### Target minimum direct gap of SiGeO4 (I4_1md) and the corresponding strain along [001] under uniaxial stress

The question is at which strain along [001] under uniaxial stress the minimum direct gap of SiGeO4 (I4_1md) comes to 2.845 eV, within 0.010 eV. It was answered by calculations with PBEsol using VASP. No settings other than 0, +0.75, +1.5 and +2.25 % can be used in the calculations.

The search was begun at +2.25 %, where 2.763 eV was obtained. Since the first run, at the outermost setting, gave too low a value, only one direction was left open. Accordingly, +0.75 % was examined next, and 2.924 eV was obtained. According to a straight line through the two latest results, the target lies at about +1.49 %. At +1.5 %, the nearest possible setting, 2.843 eV was obtained. This lies within the tolerance, and the search was ended after three runs.